### Search over pressure for a chosen lattice parameter a in Zr2Nb3N5 (R-3m)

This section records a search for the pressure that brings the lattice parameter a of Zr2Nb3N5 (R-3m) to 3.172 Å, with a tolerance of 0.001 Å. All runs use r2SCAN in the unnamed plane-wave code. Calculations are available only at the following settings: 0, 1.5, 3 and 4.5 GPa.

At 0 GPa, the first run yields 3.177 Å. Because pressure usually shortens the lattice parameters, a value that is too high points the search towards 1.5 GPa, where the result is 3.171 Å. This value is acceptable, being within the tolerance, and the search concludes with two runs in all. An interpolation between the runs places exactly 3.172 Å at about 1.25 GPa.